Screening crystals that contain calcium by Debye temperature

This section looks for a Debye temperature of 228 K among 13 crystals that contain calcium, with a tolerance of 10 K. Calculations use PBEsol in VASP 6.6.1 and are done one by one.

For each candidate, the mean nearest-neighbour distance from earlier calculations is shown in the table.

\begin{tabular}{lrr}
\hline
candidate & structure & mean nearest-neighbour distance (Å) \\
\hline
CaTl3 & Cu3Au type & 3.3704 \\
CaPbC2O6 & R-3 & 1.5254 \\
CaSe & rock salt & 2.9379 \\
Ca3AsF3 & Pm-3m & 2.6623 \\
Ca3PbF8 & Pm-3m & 2.3864 \\
CaMg3Se4 & Pm-3m & 2.7883 \\
BaCaZr2O6 & Fm-3m & 2.2457 \\
CaIr2 & cubic Laves & 2.8010 \\
Ca2HgSb & Heusler & 3.2707 \\
SrCaO2 & P-3m1 & 2.4717 \\
CaCd & CsCl type & 3.2675 \\
BaCaHf2O6 & P4/mmm & 2.2217 \\
Ca3CdF8 & Pm-3m & 2.3473 \\
\hline
\end{tabular}

Among crystals that contain calcium, earlier results link a larger mean nearest-neighbour distance to a lower Debye temperature in most cases. We use this to choose.

The first candidate is CaTl3. Its Debye temperature comes out at 139 K. Too low. Next is CaSe, whose mean nearest-neighbour distance is smaller at 2.9379 Å. The result is 335 K. A straight line through the last two results puts the target at a mean nearest-neighbour distance of about 3.1740 Å. Of those left, CaCd is nearest, with 3.2675 Å. It gives 233 K. This crystal is the one that was looked for.